Calculations with MACE-MPA-0 (MACE) were used to establish which biaxial strain in the (001) plane brings the mean nearest-neighbour distance of Fe2Co2N (P4/mmm) to 2.0214 Å, with a tolerance of 0.0003 Å. Only the settings -1.6, -0.8, 0, +0.8 and +1.6 % were accessible in the calculations.

A value of 2.0206 Å is obtained in the first run, at 0 %. It is known that stretching a crystal usually moves its atoms apart. With the current value too low, +0.8 % is chosen next and yields 2.0223 Å. Between the adjacent settings 0 % and +0.8 % the results enclose 2.0214 Å without either lying within the tolerance. A linear estimate between them gives about +0.38 %. The closest of the computed results is 2.0206 Å, obtained for 0 %.